### Control of the shear modulus of BN (zinc blende) by share of B replaced by In

We searched for the share of B replaced by In at which the shear modulus of BN (zinc blende) equals 122.5 GPa to within 10.0 GPa. All runs used PET-OMAD-S as implemented in UPET 0.3.1. The accessible settings are restricted to 0, 25, 50, 75 and 100 %.

We started at 75 % and obtained 85.6 GPa. The result fell short of the target. A second run at 50 % was needed to see which way to move, and it gave 118.8 GPa. This meets the tolerance. In total, the search required two runs.